### Finding the strain along [0001] under uniaxial stress that gives BiFeO3 (R3c) a chosen volume per atom

Goal: a volume per atom of 12.11 Å³ for BiFeO3 (R3c), within 0.01 Å³, by choosing the strain along [0001] under uniaxial stress. Method: PBEsol, run in the unnamed plane-wave code. Only the settings -1.5, -1, -0.5 and 0 % are open to us.

The first run, at -0.5 %, gives 12.07 Å³. At this point the value is too low. A known fact helps here: stretching a crystal usually gives it more volume. It points the search toward 0 %. The value for 0 % is 12.11 Å³. That result is close enough to the target of 12.11 Å³. The search stops here.